The task is to find, among 11 crystals that contain nitrogen, one whose band gap is 3.5 eV within 0.1 eV. Calculations use G0W0@PBE in ABINIT, one crystal at a time. The geometries come from an earlier relaxation with PBE. Known mean atomic masses of the candidates:

```
candidate     structure  mean atomic mass (u)
YGaN2             P-4m2                 46.66
Li2HfN2           P-3m1                 44.08
Li2ZrN2           P-3m1                 26.62
ZnSiN2             P3m1                 30.37
LiNO3               R3m                 13.79
LiMgN      half-Heusler                 15.08
YN            rock salt                 51.46
CaZn2N2           P-3m1                 39.77
InAlN2             P3m1                 42.45
MgSiN2             P3m1                 20.10
GaAlN2           P4/mmm                 31.18
```

Among crystals that contain nitrogen, a higher mean atomic mass has mostly gone with a smaller band gap in earlier results, and the choice follows this. The search starts with GaAlN2, which gives 1.7 eV. Below the target. A lower mean atomic mass is tried with MgSiN2 (20.10 u), which gives 2.8 eV. That is too low, so a crystal with a lower mean atomic mass is next: LiMgN, at 15.08 u. It gives 3.4 eV. This crystal is the one looked for, found after three runs.